## Finding the biaxial strain in the (001) plane that gives Ca2Cu6P5 (I4/mmm) a chosen volume per atom

At which biaxial strain in the (001) plane does the volume per atom of Ca2Cu6P5 (I4/mmm) reach 15.35 Å³ within 0.03 Å³? Determined by calculations with PET-OMat-S in UPET. Of all settings, only -2, -1, 0, +1 and +2 % can be used for runs.

At 0 %: 15.20 Å³. The value so far is too low. Since stretching a crystal usually gives it more volume, the next setting is +1 %, which gives 15.36 Å³. The search is complete after two runs, as this result lies within tolerance. Interpolating between runs gives about +0.94 % for exactly 15.35 Å³.